The work function of Ni3PdSi4 (P2_1/m) depends on the thickness of a film with (010) faces, and PBE runs in VASP 6.6.1 are used to find where it reaches 4.73 eV, within 0.01 eV. The workflow accepts 3.4, 5.1, 6.8 and 8.5 Å as settings and no others.

At 6.8 Å, the first run yields 4.65 eV. Too low, but a single run cannot show which way to move. The second run, at 5.1 Å, yields 4.55 eV. Since the last step led away from the target, the next run goes to the other side, at 8.5 Å, and yields 4.73 eV. This value is close enough to the target, and the search stops here.